The task is to find the pressure that gives Ti (P6/mmm) a basal-plane thermal expansion coefficient at 300 K of 8.7 ×10⁻⁶/K. The result may differ from the target by 0.2 ×10⁻⁶/K. Each run uses PBEsol in VASP. The only settings that can be computed are 0, 3, 6 and 12 GPa.

At 0 GPa, the first run gives 10.7 ×10⁻⁶/K.

With the starting setting at the edge of what is available and its result above the target, the search can only proceed in one direction. It moves to 3 GPa, where the calculation returns 9.5 ×10⁻⁶/K.

Drawing a straight line through the last two results gives about 5.0 GPa for the target. The nearest setting available is 6 GPa. It yields 8.7 ×10⁻⁶/K.

The result lies within the tolerance. The search took three runs in total.